Screening crystals that contain mercury for a given effective hole mass

The task is to find an effective hole mass of 1.27 mₑ, within 0.06 mₑ, among 15 crystals that contain mercury. Candidates are calculated one at a time using PBEsol in VASP 6.6.1.

Earlier calculations give the band gap of each candidate:

```
candidate	band gap (eV)
HgPdP4 (Pc)	0.32
CsYHgS3 (Cmcm)	1.96
ZnCdHg4Te6 (C2)	0.40
Zn3HgTe4 (Amm2)	0.50
Ba2CdHgSe4 (Pmn2_1)	0.95
TiHgO3 (Imma)	1.28
Mg2Hg2Se3S (Fmm2)	0.65
AgHgPS3 (Cc)	1.11
MgCdHg4Se6 (C2)	0.65
ZnHgS2 (Cm)	0.46
Mg2ZnHg3O6 (C2/m)	1.45
GaInHgTe4 (I-4)	0.59
Mg3Hg3SeS5 (P31m)	0.63
ZnHgSiSe2S2 (C2)	1.01
Zn3HgSe2S2 (Pmm2)	0.65
```

Candidates are chosen using a trend seen in earlier results for crystals that contain mercury. Those with a larger band gap mostly show a larger effective hole mass.

1. The first candidate is Mg2Hg2Se3S, and its effective hole mass comes out as 0.21 mₑ.
2. To raise the value, the next candidate has a larger band gap. This is Mg2ZnHg3O6 at 1.45 eV, giving 1.71 mₑ.
3. Linear estimate from the last two results: a band gap of about 1.22 eV. The nearest remaining candidate, TiHgO3 at 1.28 eV, gives 2.05 mₑ.
4. Against the rule of thumb, TiHgO3 took the value further from the target. The band gap alone does not decide the outcome, and we go on. Since the value is above the target, we turn to Ba2CdHgSe4, with a smaller band gap of 0.95 eV. It returns 1.23 mₑ.

This is within the tolerance, so this crystal is the one sought.